The target is a longitudinal speed of sound of 7.0 km/s, within 0.1 km/s, and the candidates are 11 crystals that contain molybdenum. Calculations with PET-OMAD-S in UPET are run for one of them at a time.

The following table shows the mean atomic mass, which is known for every candidate.

| candidate | structure | mean atomic mass (u) |
|---|---|---|
| TiNbMo2Si8 | Pm | 46.4 |
| TaNbMo2 | Cmm2 | 116.4 |
| TiMoCN | P4/mmm | 42.5 |
| Ta5W4Mo | P4/mmm | 173.6 |
| Rb2MoO4 | spinel | 47.3 |
| ReMo | CsCl type | 141.1 |
| HfMoSi | P-62m | 100.8 |
| Ti3Mo3Si4 | Amm2 | 54.4 |
| ZrMoC2 | P-6m2 | 52.8 |
| MoSiC2 | P6_3mc | 37.0 |
| MoP | Pnma | 63.5 |

For crystals that contain molybdenum, earlier results suggest that where the mean atomic mass is higher, the longitudinal speed of sound is mostly lower. That points us toward the next candidate.

First we calculate HfMoSi and obtain 5.4 km/s.

We are below the target, so we move to a lower mean atomic mass and take ZrMoC2 (52.8 u). The result is 7.8 km/s.

Treating the last two results as lying on a straight line, we expect the target near a mean atomic mass of 68.8 u. We take MoP, whose mean atomic mass of 63.5 u is closest, and get 7.0 km/s.

With this crystal the target of 7.0 km/s is met, and the search ends after three runs.